The task is to find which of 12 crystals of four elements has a density of 8.365 g/cm³, within 0.200 g/cm³. We shall calculate the density with SevenNet-0 in SevenNet, taking one candidate after another.

The following table gives the mean atomic mass of each candidate. These values are already known.

| candidate | mean atomic mass (u) |
|---|---|
| Ca2ZrTiO6 (Fm-3m) | 32 |
| Hf2GeSnO8 (Immm) | 56 |
| BaSc2HfO6 (P4/mmm) | 50 |
| Na2MnCoO4 (P-3m1) | 28 |
| HfTi2NbO8 (Pmmm) | 41 |
| SrRu2SnO6 (Fm-3m) | 50 |
| Sr2HfRuO6 (P4/mmm) | 55 |
| ZrRuPb2O6 (R3m) | 70 |
| BaSr3Zr2O8 (Amm2) | 51 |
| Mg2CdWO6 (Imm2) | 44 |
| HfSn2Pb3O9 (P4/mmm) | 79 |
| HfTi3Be4Si4 (P2/m) | 39 |

We can use earlier results for crystals of four elements here: those with a higher mean atomic mass mostly have a higher density, so this guides the choice. First, Ca2ZrTiO6: the calculation gives 4.021 g/cm³. Since the value is too low, we look for a higher mean atomic mass. HfSn2Pb3O9 has 79 u, and its result is 9.250 g/cm³. A straight line through the last two results puts the target at a mean atomic mass of about 71 u. Of the crystals left, ZrRuPb2O6 comes nearest, with 70 u, and it gives 8.384 g/cm³. This is close enough, so this crystal is our answer after three runs.